The task is to locate the biaxial strain in the plane normal to [001] for which the energy above the undeformed crystal of KMgF3 (cubic perovskite) equals 1.5 meV/atom, with a tolerance of 0.4 meV/atom. All runs use PBEsol in the unnamed plane-wave code. Because the runs were restricted to +1.2, +1.8, +2.4 and +3 %, intermediate settings are not considered here.

For the first run, at +2.4 %, the value obtained is 6.5 meV/atom. Given that the energy rises as the crystal is deformed further, and that the present value is too high, the setting +1.2 % follows. Its result is 1.7 meV/atom. This lies within the tolerance, and the search ends.